The aim here is to find the strain along [111] under uniaxial stress at which the density of SrTiO3 (cubic perovskite) reaches 4.956 g/cm³ within 0.009 g/cm³, using rigid-ion Morse calculations in LAMMPS. Runs are available at -3, -1.5, 0, +1.5 and +3 % and at no other settings, which means the setting in question can only be one of these.

The initial run is made at +1.5 % and gives 5.002 g/cm³.

It is known that stretching a crystal usually lowers its density. With the current value too high, this pointed the search toward +3 %, and the run there gave 4.956 g/cm³. Since the value is within the tolerance, the search ends at this run, having used two runs in total.